Calculations with RPBE in VASP were performed for one candidate at a time, to identify which of 9 crystals of two elements has a transverse speed of sound of 5.05 km/s within 0.10 km/s. Each candidate is listed below with its mean atomic mass, which was available before the search.

| candidate | structure | mean atomic mass (u) |
|---|---|---|
| GeTe | rock salt | 100 |
| InSb | zinc blende | 118 |
| TiN | rock salt | 31 |
| GaAs | zinc blende | 72 |
| NbP | I4_1md | 62 |
| InP | zinc blende | 73 |
| SnTe | rock salt | 123 |
| YS | rock salt | 60 |
| HfN | rock salt | 96 |

Among crystals of two elements, a higher mean atomic mass has mostly gone with a lower transverse speed of sound in earlier results, and the selection was made accordingly.

Starting with GaAs, the transverse speed of sound comes out as 2.77 km/s. Since the value falls short of the target, TiN was taken next because of its lower mean atomic mass of 31 u. The result is 5.77 km/s. Since the value exceeds the target, YS was taken next because of its higher mean atomic mass of 60 u. The result is 2.97 km/s. The search was stopped after three runs. According to the results so far and the rule used to select candidates, the sought crystal should have a mean atomic mass in the range 31 u to 60 u. No untried candidate lies in this range, and the closest value obtained was 5.77 km/s, for TiN.